# Finding the share of Se replaced by S that gives SnSe (rock salt) a chosen maximum zone-centre vibration frequency

We seek the share of Se replaced by S at which SnSe (rock salt) has a maximum zone-centre vibration frequency of 70.5 cm⁻¹, to within 1.0 cm⁻¹. The answer comes from SevenNet-0 calculations run in SevenNet 0.13.0. Runs can be carried out at 0, 25, 50, 75 and 100 %, and at no other setting.

At 75 %, the first calculation gives 73.7 cm⁻¹.

The value so far exceeds the target. To find the direction, a second run is made at 50 %, which gives 69.9 cm⁻¹.

With this value the target is reached within the tolerance. The search is complete.